The target is a density of 6.04 g/cm³, within 0.20 g/cm³, among 15 crystals of space group R3m. The density is obtained for one candidate at a time from MACE-MPA-0 calculations in MACE 0.3.16.

The following table gives the mean atomic mass of every candidate, which is known in advance.

```json
[
  {"candidate": "Ga2In5As7", "mean atomic mass (u)": 88.43},
  {"candidate": "Al5AsP3N", "mean atomic mass (u)": 31.68},
  {"candidate": "CdHgS2", "mean atomic mass (u)": 94.28},
  {"candidate": "CsLiTa2O6", "mean atomic mass (u)": 59.77},
  {"candidate": "Mg4Se3O", "mean atomic mass (u)": 43.77},
  {"candidate": "SiC", "mean atomic mass (u)": 20.05},
  {"candidate": "MgCdO2", "mean atomic mass (u)": 42.18},
  {"candidate": "CrAgTe2", "mean atomic mass (u)": 103.77},
  {"candidate": "Si3SnO8", "mean atomic mass (u)": 27.58},
  {"candidate": "HgGeSb2", "mean atomic mass (u)": 129.19},
  {"candidate": "CoNiSi2Ge2", "mean atomic mass (u)": 53.18},
  {"candidate": "Si4SnC5", "mean atomic mass (u)": 29.11},
  {"candidate": "YSc2Al2P5", "mean atomic mass (u)": 38.77},
  {"candidate": "HfTi4V2N7", "mean atomic mass (u)": 40.71},
  {"candidate": "Si7Ge7SnC", "mean atomic mass (u)": 52.23}
]
```

In earlier results for crystals of space group R3m, the mean atomic mass and the density mostly rise together: a higher mean atomic mass goes with a higher density. This is used to select candidates. The first crystal calculated is Si4SnC5, with the result 4.16 g/cm³. Since the value is too low, a candidate with a higher mean atomic mass follows, namely CsLiTa2O6 with 59.77 u. The calculation gives 7.21 g/cm³. A straight line through the last two results puts the target at a mean atomic mass of about 48.01 u. Of the remaining candidates, Si7Ge7SnC comes nearest (52.23 u), and it gives 4.13 g/cm³. A straight line through the last two results puts the target at a mean atomic mass of about 56.91 u. CoNiSi2Ge2 comes nearest among those left, at 53.18 u. It gives 6.15 g/cm³. This crystal is the one looked for, and no further candidates need to be examined.